Search over the thickness of a film with (001) faces for a target band gap of BaO2 (I4/mmm)

The aim is a band gap of 2.39 eV for BaO2 (I4/mmm), within 0.01 eV. The thickness of a film with (001) faces required is searched for with PBE in PySCF. Prior to these calculations, the structures had been relaxed with r2SCAN. No settings other than 3.4, 6.9, 10.3 and 13.7 Å were considered in the runs.

The first calculation, at 3.4 Å, results in 2.52 eV.
A value that is too high was obtained in the first run, which used the extreme setting. Only one side is therefore left, and 10.3 Å is run next, giving 2.30 eV.
Since the target is bracketed by the runs at 3.4 Å and 10.3 Å, the next run is made at 6.9 Å, between the two. It yields 2.39 eV.
With this, the tolerance is satisfied. In total, three runs were made.